Which of 11 crystals that contain oxygen has a band gap of 9.98 eV, within 0.30 eV? The band gap is calculated with GLLB-SC in GPAW, one candidate at a time. The structures used here are those obtained by relaxation with PBEsol.

The table gives the known mean atomic mass for every candidate.

```
candidate,structure,mean atomic mass (u)
RbBe2BO3F2,R32,22.3
MgSnB2O6,R-3,26.1
SrZrO3,cubic perovskite,45.4
SrSnO3,Pnma,50.9
SnPbO3,P4mm,74.8
Hf3TiO8,Amm2,59.3
LiSiBO4,I-4,15.7
SiO2,P3_221,20.0
TiGeO4,P6_3mc,30.7
HfGeO4,I4_1/a,52.5
SiPbO4,I-4,49.9
```

Earlier results for crystals that contain oxygen show that those with a higher mean atomic mass mostly have a smaller band gap. This guides the choice. For the first candidate, LiSiBO4, the calculated band gap is 10.61 eV. This is too high, so a crystal with a higher mean atomic mass is next: SiO2, with 20.0 u. It gives 9.79 eV. The target was 9.98 eV. This crystal meets it within the tolerance, so the search stops here.